# Search among crystals of space group P-4m2 for a crystal with the wanted maximum zone-centre phonon frequency without LO shift

Candidates come from a set of 11 crystals of space group P-4m2, and PET-MAD-S 1.6 calculations in UPET 0.3.1 give the maximum zone-centre phonon frequency without LO shift of each in turn until one reaches 247.63 cm⁻¹, within 4.00 cm⁻¹.

From earlier calculations, the mean nearest-neighbour distance of every candidate is already known:

| candidate | mean nearest-neighbour distance (Å) |
|---|---|
| Al2GaInSb4 | 2.69 |
| AlInBi2 | 2.81 |
| GaInAsP | 2.48 |
| Al3Ga3Cu2 | 2.73 |
| Zn2HgSn3P6 | 2.46 |
| MgCdTe2 | 2.81 |
| Al3Ga3Ag2 | 2.84 |
| CdPbAs2 | 2.66 |
| Mg2SeS | 2.49 |
| TiVC2 | 1.98 |
| Cu2AsF | 2.20 |

Earlier results for crystals of space group P-4m2 show that those with a larger mean nearest-neighbour distance mostly have a lower maximum zone-centre phonon frequency without LO shift. This guides the choice of the next candidate. The first candidate is MgCdTe2, with a maximum zone-centre phonon frequency without LO shift of 254.97 cm⁻¹. This is too high, so the next candidate has a larger mean nearest-neighbour distance: Al3Ga3Ag2, at 2.84 Å. It gives 249.84 cm⁻¹. The search therefore ends with this crystal as the one sought.